Screening crystals that contain nitrogen for a target effective hole mass

Which of 10 crystals that contain nitrogen has an effective hole mass of 0.22 mₑ, within 0.05 mₑ? The effective hole mass is calculated with PBEsol in SIESTA, one candidate at a time.

The table lists the minimum direct gap of each candidate, as obtained in earlier calculations.

| candidate | minimum direct gap (eV) |
|---|---|
| AlGaIn2N4 (Cm) | 0.927 |
| Sc5InN6 (C2/m) | 0.936 |
| KTiCuN2 (P-4m2) | 1.372 |
| Y3GaN4 (Pm) | 1.167 |
| Y2ScGaN4 (P2/m) | 0.406 |
| LiH2N (I-4) | 3.375 |
| GaAl3N4 (Pm) | 3.627 |
| Sc4Ga3N7 (Cm) | 1.483 |
| LuMgNO (P4/mmm) | 0.689 |
| ScAl4GaN6 (P3m1) | 3.069 |

In earlier results for crystals that contain nitrogen, the effective hole mass is mostly larger where the minimum direct gap is larger. Candidates are chosen accordingly.

1. The first candidate is AlGaIn2N4, with an effective hole mass of 0.29 mₑ.
2. To bring the value down, LuMgNO with a smaller minimum direct gap (0.689 eV) is calculated next: 0.22 mₑ.

With the result inside the tolerance of the target, this crystal is the one sought. The search took two runs.